### Searching crystals that contain molybdenum for a wanted formation energy

We're looking through 13 crystals that contain molybdenum for a formation energy of -0.93 eV/atom, with a tolerance of 0.02 eV/atom. The formation energy of each candidate is calculated with PBE+D3(BJ) in VASP as we go. Here is the volume per atom for every candidate, taken from earlier calculations:

```
candidate     structure  volume per atom (Å³)
Nb2Mo2Se7S         P3m1                20.087
NbW2MoSe5S3          Pm                19.200
Ta2WMoSe8          Pmm2                20.505
VMoTe2Se2          P3m1                21.751
WMoSe2S2             Pm                18.603
MoSO             P4/nmm                13.456
Mo2SeS3            P3m1                17.843
ReMoTeSeS2           Pm                19.059
Ti2ReMoS8          Pmm2                17.512
W3MoTe2Se3S3         Pm                20.069
TaMo3Te2S6        P-6m2                19.147
TiNbMo2S8          P3m1                17.819
ReMo3Se4S4           Pm                18.363
```

We can lean on earlier results here. For crystals that contain molybdenum, a larger volume per atom mostly comes with a higher formation energy. First up is W3MoTe2Se3S3, at -0.57 eV/atom. That is too high, so a crystal with a smaller volume per atom comes next: TiNbMo2S8, with a volume per atom of 17.819 Å³. It gives -1.10 eV/atom. A straight line through the last two results puts the target at a volume per atom of about 18.541 Å³. Of the candidates left, WMoSe2S2 is nearest, at 18.603 Å³, and gives -0.79 eV/atom. A linear estimate from the last two results suggests a volume per atom of roughly 18.249 Å³. The nearest remaining candidate is ReMo3Se4S4, with 18.363 Å³, and it gives -0.69 eV/atom. So ReMo3Se4S4 is a step the wrong way, which tells us there's more to this than the volume per atom. Since the value is too high, the next choice is Mo2SeS3, with a smaller volume per atom of 17.843 Å³. The result is -0.92 eV/atom. That matches -0.93 eV/atom, so the search ends here after five runs.